Screening crystals of space group Fdd2 for a wanted value of minimum optical phonon frequency

Here I look among 11 crystals of space group Fdd2 for one with a minimum optical phonon frequency of 118.3 cm⁻¹ within 2.0 cm⁻¹, calculating each candidate in turn with PET-OMat-S in UPET 0.3.1. From earlier calculations, the candidates have the following bulk moduli.

```json
[
  {"candidate": "MoSiGe", "bulk modulus (GPa)": 170},
  {"candidate": "Eu2AlPd2", "bulk modulus (GPa)": 58},
  {"candidate": "WSiGe", "bulk modulus (GPa)": 186},
  {"candidate": "CoCuSb4", "bulk modulus (GPa)": 80},
  {"candidate": "Sr3As2", "bulk modulus (GPa)": 28},
  {"candidate": "Ca2AlPd2", "bulk modulus (GPa)": 56},
  {"candidate": "Nb3AsP2", "bulk modulus (GPa)": 176},
  {"candidate": "TiGaSb", "bulk modulus (GPa)": 90},
  {"candidate": "TiAlAs", "bulk modulus (GPa)": 109},
  {"candidate": "FeCoSb4", "bulk modulus (GPa)": 93},
  {"candidate": "CrCoSb4", "bulk modulus (GPa)": 68}
]
```

In earlier results for crystals of space group Fdd2, the minimum optical phonon frequency is mostly higher when the bulk modulus is higher. This tells me which candidate to try. For CoCuSb4, my first candidate, I obtain 56.6 cm⁻¹. To bring the value up I need a higher bulk modulus, so I calculate WSiGe (186 GPa) and find 119.6 cm⁻¹. With this I have found the crystal for the target of 118.3 cm⁻¹ after two runs.